# Picking from crystals of three elements by density

Target density: 4.371 g/cm³, within 0.400 g/cm³. Candidates: 15 crystals of three elements. Calculated one by one, HSE06, the unnamed code.

Known mean atomic mass for each candidate:

```
candidate,structure,mean atomic mass (u)
Ge3Sn2C,P3m1,77.9
BaMgAl3,I-4m2,48.5
Ba4MgO5,I4/m,65.4
B2AsP,P-4m2,31.9
Hf3AlN,Cmcm,115.3
K5Li3O4,P-43m,23.4
Pd3RuSi8,Pm-3m,53.8
CdWN2,P6_3/mmc,81.1
Nb2Al3Pt,P6_3/mmc,77.0
LaPbO,P4/nmm,120.7
SrPd4O8,R-3m,49.3
ScGa3N4,P-43m,38.8
Nb2NiSi2,Immm,60.1
MgCdS2,Cm,50.2
ZrHf3N4,Pmmm,85.3
```

Among crystals of three elements, earlier results link a higher mean atomic mass to a higher density in most cases. The choice follows this.

Run 1 is SrPd4O8. Its density comes out at 5.439 g/cm³. Over target, so lower mean atomic mass next. Candidate B2AsP, mean atomic mass 31.9 u. Result: 4.222 g/cm³. That matches the target of 4.371 g/cm³. This is the crystal we looked for.